**Search among crystals of the NiAs type for a wanted elastic constant C44**

The question was which of 9 crystals of the NiAs type would give an elastic constant C44 of 69 GPa, with a tolerance of 5 GPa. Candidates were calculated one after the other with PBEsol in GPAW 26.7.0.

For each candidate, the formation energy was available from previous calculations. These values are listed here.

| candidate | formation energy (eV/atom) |
|---|---|
| ZrSe | −1.43 |
| AlAs | −0.26 |
| PdTe | −0.38 |
| NiBi | −0.07 |
| PtBi | −0.27 |
| HfSe | −1.20 |
| ScTe | −1.23 |
| NiSb | −0.32 |
| NiSe | −0.29 |

We used a trend seen in earlier results for crystals of the NiAs type: a higher formation energy mostly went with a lower elastic constant C44.

1. The first candidate was HfSe, whose elastic constant C44 came out at 150 GPa.
2. Because the last result was too high, NiSb, with a higher formation energy of −0.32 eV/atom, was calculated next and gave 70 GPa.

This was the crystal we had been looking for, and the search ended there.